Target: transverse strain of 0.498 % for Ge2N2O (Imm2), within 0.060 %. Setting to vary: strain along [010] under uniaxial stress. Calculations with PET-MAD-S 1.6 in UPET. We can compute at -3, -1.5, +1.5 and +3 % and at no other settings.

First calculation at +3 % gives -0.620 %. So far the value is too low. We know that a crystal that is stretched in one direction usually shrinks across it. That points to -1.5 %, which gives 0.256 %.

From a straight line through the last two results: about -2.7 %. Nearest setting, -3 %, gives 0.487 %. Close enough to 0.498 %. Search done after three runs.